Exercise: at which pressure does the lattice parameter a of Y2TeSe2 (I-4m2) reach 4.2589 Å, within 0.0090 Å? We answer this with calculations using PBEsol in VASP. Only the following settings can be computed: 0, 2, 4 and 6 GPa.

The first run is at 0 GPa. It gives 4.3289 Å. We have a value that is too high. It is known that pressure usually shortens the lattice parameters. This points to 4 GPa as the next setting. That run gives 4.2039 Å.

The last two runs define a straight line. On it, the target lies at roughly 2.2 GPa. The closest setting we can use is 2 GPa, which gives 4.2617 Å. This meets the target of 4.2589 Å within the tolerance. The search took three runs.

The table below lists all runs described above, in the order in which they were made.

```
pressure (GPa)   a (Å)
0               4.3289
4               4.2039
2               4.2617
```